Screening crystals that contain oxygen for a wanted longitudinal speed of sound

Out of 11 crystals that contain oxygen, which one has a longitudinal speed of sound of 9.5 km/s, to within 0.2 km/s? I calculated the candidates one by one with optB88-vdW in VASP 6.6.1. From earlier calculations, the mean nearest-neighbour distance of each candidate is already known:

<table>
<tr><th>candidate</th><th>structure</th><th>mean nearest-neighbour distance (Å)</th></tr>
<tr><td>SnO2</td><td>rutile</td><td>2.08</td></tr>
<tr><td>BaZrO3</td><td>cubic perovskite</td><td>2.29</td></tr>
<tr><td>GeO2</td><td>rutile</td><td>1.91</td></tr>
<tr><td>SrCaTi2O6</td><td>Fm-3m</td><td>2.11</td></tr>
<tr><td>Li2O</td><td>antifluorite</td><td>2.00</td></tr>
<tr><td>GeCO4</td><td>I-4</td><td>1.47</td></tr>
<tr><td>Ca3PbO</td><td>Pm-3m</td><td>2.62</td></tr>
<tr><td>CaTiO3</td><td>cubic perovskite</td><td>2.10</td></tr>
<tr><td>Ba3PbO</td><td>Pm-3m</td><td>2.98</td></tr>
<tr><td>Sr3PbO</td><td>Pm-3m</td><td>2.79</td></tr>
<tr><td>SrTiO3</td><td>cubic perovskite</td><td>2.13</td></tr>
</table>

Earlier results show that, for crystals that contain oxygen, those with a larger mean nearest-neighbour distance mostly have a lower longitudinal speed of sound. The choice of candidates follows this.

The first candidate is SrTiO3, with a longitudinal speed of sound of 8.1 km/s. Since the result is too low, I moved to a crystal with a smaller mean nearest-neighbour distance, namely Li2O (2.00 Å), which gives 9.4 km/s. That is within tolerance, so this crystal is the answer to the search.